Setting the density of states near the Fermi level of Ni8Si3Ge (Pm) by varying the share of Ni replaced by Pt

Sought: the share of Ni replaced by Pt that brings the density of states near the Fermi level of Ni8Si3Ge (Pm) to 0.275 states/eV per atom, within 0.004 states/eV per atom. Each run uses revTPSS in VASP 6.6.1. The calculations start from structures already relaxed with PBE. Only the settings 0, 12.5, 62.5, 75 and 100 % are available for calculation, and no values in between can be run.

At 100 %, the first calculation gives 0.181 states/eV per atom. The opening run, at the extreme setting, gave a value below the target. That leaves settings on a single side, and 62.5 % came next, with a result of 0.283 states/eV per atom. With the target between the results at 62.5 % and 100 %, the run at 75 % follows and gives 0.274 states/eV per atom. That result is within the tolerance, and the search stops after three runs. Exactly 0.275 states/eV per atom would fall near 73.6 %, interpolated from the runs.